Search among 11 crystals that contain magnesium for an effective hole mass of 0.31 mₑ within 0.07 mₑ, calculating one candidate at a time with PBEsol in Quantum ESPRESSO 7.5.

Each candidate already has a calculated band gap, listed below.

| candidate | structure | band gap (eV) |
|---|---|---|
| Mg3Te2S | P3m1 | 1.61 |
| Mg3BeTe4 | P-43m | 2.37 |
| MgSiO3 | C2/m | 4.61 |
| MgGe2SnN4 | Cm | 0.84 |
| KMg4As2P | P4/mmm | 1.04 |
| KMgH3 | cubic perovskite | 2.38 |
| MgHgS2 | P-4m2 | 1.04 |
| Sr2CaMgF8 | I4/mmm | 6.26 |
| Mg2SiSnN4 | P2_1 | 2.28 |
| MgSe2O5 | C2/c | 3.27 |
| MgZn3Cd2O6 | Cm | 0.43 |

Among crystals that contain magnesium, a larger band gap has mostly gone with a larger effective hole mass in earlier results. The choice follows this.

Start with MgGe2SnN4. Its effective hole mass is 0.80 mₑ. To bring the result down, MgZn3Cd2O6 was tried, having a smaller band gap of 0.43 eV. It gives 0.35 mₑ. That meets the target. The search ends with this crystal after two runs.